Target: a density of 9.500 g/cm³ for W4Te3Se5 (Cm), within 0.020 g/cm³. Setting varied: biaxial strain in the (100) plane. Method: PBE+D3(BJ) in the unnamed plane-wave code. The data set covers -0.8, 0, +0.8 and +1.6 % and no other settings.

We start at 0 %. This gives 9.744 g/cm³.

The current value is too high. The next setting is +1.6 %, because stretching a crystal usually lowers its density. The result is 9.501 g/cm³. The result is within the tolerance, so no further run is needed.